### Finding the biaxial strain in its plane that gives WS2 (single layer) a chosen minimum direct gap

Calculations with PBE, run in SIESTA 5.4.2, can tell us at which biaxial strain in its plane the minimum direct gap of WS2 (single layer) comes to 1.72 eV, within a tolerance of 0.03 eV. It helps to keep in mind that the calculations cover just -2, -1, 0, +1 and +2 %, and nothing beyond these settings.

At 0 %, the starting point, the result is 1.85 eV. That is too high, and a single run does not show which way to move, so a second run is made at -2 %. It gives 2.15 eV. Following a straight line through the latest two runs leads to roughly +0.9 %. At +1 %, the closest setting, the value is 1.72 eV. This is close enough to the target of 1.72 eV, so the search stops after three runs.